The task is to find the biaxial strain in the (001) plane at which Co3Ni2Si10 (C2/m) has a volume per atom of 12.936 Å³, to within 0.030 Å³. The calculations use PBE in VASP. Only the settings -2.4, -1.2, 0, +1.2 and +2.4 % are available for runs.

Starting at −1.2 % gives 12.795 Å³.

So far the result is too low. We know that stretching a crystal usually gives it more volume. This points to 0 % as the next setting, which gives 12.946 Å³.

The deviation from the target of 12.936 Å³ is within the tolerance, so no further runs are needed.